Targeting a specified band gap in ZnGeN2 (Pna2_1) through control of thickness of a film with (010) faces

Calculations with HSE06, performed in VASP, are used to determine the thickness of a film with (010) faces at which the band gap of ZnGeN2 (Pna2_1) equals 2.84 eV to within 0.01 eV. Structural relaxation was carried out beforehand with a different method, PBEsol. Calculations are available only at the following settings: 6.4, 9.6, 12.8 and 16 Å.

Starting at 9.6 Å, one obtains 2.90 eV. The result lies above the target. To establish which way to proceed, the calculation is repeated at 16 Å, with the result 2.95 eV.

As the value moved away from the target, the setting is changed in the opposite direction, to 6.4 Å. This yields 2.84 eV. This agrees with the target of 2.84 eV within the tolerance, and the search ends after three runs.